# MgZnO2 (R-3m): finding the strain along [0001] under uniaxial stress that gives a chosen minimum direct gap

I looked for the strain along [0001] under uniaxial stress at which MgZnO2 (R-3m) has a minimum direct gap of 3.857 eV, allowing 0.010 eV either way, and used r2SCAN+D3(BJ) in GPAW 26.7.0 for every run. I took the crystal structures as relaxed with PBEsol and did not relax them again. The available settings are -3, -2, -1 and 0 %. No runs are possible between or beyond these values.

I began with a run at -3 % and got 3.878 eV.

The first run, made at the limit of the available settings, produced a value that was too high. All remaining candidates therefore lay on one side of it, and of these I took -2 %, which gave 3.826 eV. This search ended without a match. -3 % and -2 % are next to each other among the available settings, and their results enclose 3.857 eV, yet both fall outside the tolerance. I record -3 % as the closest, with 3.878 eV. Interpolating linearly between them puts the target at about -2.6 %.